The task is to find, among 16 crystals that contain germanium, one with a linear thermal expansion coefficient at 300 K of 7.0 ×10⁻⁶/K within 0.5 ×10⁻⁶/K. The linear thermal expansion coefficient at 300 K is calculated with PBEsol in VASP, candidate by candidate.

Earlier calculations give the following bulk modulus for the candidates:

<table>
<tr><th>candidate</th><th>structure</th><th>bulk modulus (GPa)</th></tr>
<tr><td>BaScGeH</td><td>P-6m2</td><td>50</td></tr>
<tr><td>GeO2</td><td>Cc</td><td>25</td></tr>
<tr><td>CaGe</td><td>Cmcm</td><td>51</td></tr>
<tr><td>Sr3Ga3SiGe2H3</td><td>R3</td><td>53</td></tr>
<tr><td>Ca3MgGe2</td><td>Pn-3m</td><td>39</td></tr>
<tr><td>Si3GeC4</td><td>P-43m</td><td>212</td></tr>
<tr><td>GeSnO4</td><td>I4_1/a</td><td>190</td></tr>
<tr><td>CaPd2Ge2</td><td>I4/mmm</td><td>99</td></tr>
<tr><td>ZrPdGe</td><td>half-Heusler</td><td>145</td></tr>
<tr><td>BaAlGeH</td><td>P3m1</td><td>51</td></tr>
<tr><td>Zr2SiGeO8</td><td>I-4</td><td>233</td></tr>
<tr><td>SrAg2Ge2</td><td>I4/mmm</td><td>73</td></tr>
<tr><td>Ba3Al3SiGe2H3</td><td>R3</td><td>52</td></tr>
<tr><td>SiGe2C</td><td>P-4m2</td><td>111</td></tr>
<tr><td>NaAlGe</td><td>half-Heusler</td><td>48</td></tr>
<tr><td>Ge5Sn3</td><td>P-43m</td><td>55</td></tr>
</table>

In earlier results for crystals that contain germanium, the linear thermal expansion coefficient at 300 K is mostly smaller where the bulk modulus is higher. This is used to pick candidates.

Run 1, SrAg2Ge2: 17.5 ×10⁻⁶/K.

Above target. The next candidate, Si3GeC4, has a higher bulk modulus of 212 GPa and gives 2.6 ×10⁻⁶/K.

A linear estimate from the last two results places the target near a bulk modulus of 171 GPa. The closest remaining candidate is GeSnO4, at 190 GPa, which gives 6.7 ×10⁻⁶/K.

With the target, 7.0 ×10⁻⁶/K, met, this is the crystal sought. The search ends after three runs.